**A search of crystals of space group P-3m1 that contain oxygen for a prescribed maximum zone-centre phonon frequency without LO shift**

One of 11 crystals of space group P-3m1 that contain oxygen is to be identified whose maximum zone-centre phonon frequency without LO shift comes to 629.3 cm⁻¹, within 10.0 cm⁻¹. The candidates are calculated in turn with MACE-MPA-0 in MACE. The following table lists the candidates together with their mean nearest-neighbour distance, taken from earlier calculations.

```
candidate   mean nearest-neighbour distance (Å)
BaSr2Sn3O9                               2.2230
Li2GaBiO4                                1.9060
ScCrAu2O4                                2.0753
ScGa2InO6                                2.0026
ScAl2GaO6                                1.9208
W2MoO9                                   1.9269
Zr2NbO6                                  2.1971
Ba2MnSnO6                                2.1549
Li2AlRhO4                                1.8438
Pb4Bi2O9                                 2.2856
Cs2SiPbO4                                2.4535
```

Earlier results for crystals of space group P-3m1 that contain oxygen show that those with a larger mean nearest-neighbour distance mostly have a lower maximum zone-centre phonon frequency without LO shift. This guides the choice of the next candidate. The search begins with ScAl2GaO6. Its maximum zone-centre phonon frequency without LO shift is 719.5 cm⁻¹. The value lies above the target. Choosing a larger mean nearest-neighbour distance, the next candidate is ScCrAu2O4 at 2.0753 Å, giving 628.1 cm⁻¹. Since this crystal matches the target of 629.3 cm⁻¹, the search concludes with it.